Looking through crystals of space group Pmn2_1 for a set value of formation energy

This search goes through 8 crystals of space group Pmn2_1 one at a time, calculating the formation energy with PBE in GPAW, until one reaches −0.62 eV/atom within 0.01 eV/atom.

Known values of mean atomic mass for all candidates:

```
candidate	mean atomic mass (u)
TiNiSi2	41
CoNiSi2	43
ScNbB2	40
CoPdSi2	55
In2AsP	84
InNiCuSn	89
CoPtSi2	78
MgNi2AgGe2	66
```

The choice is steered by earlier results for crystals of space group Pmn2_1, in which mean atomic mass and formation energy mostly rise together, a higher mean atomic mass going with a higher formation energy. We begin with CoPdSi2. Its formation energy is calculated as −0.48 eV/atom. As the result is above the target, the next candidate should have a lower mean atomic mass. TiNiSi2, at 41 u, comes out at −0.54 eV/atom. Above target, hence a candidate with a lower mean atomic mass: ScNbB2, with 40 u, giving −0.63 eV/atom. This crystal meets the target of −0.62 eV/atom, so no further candidates need checking.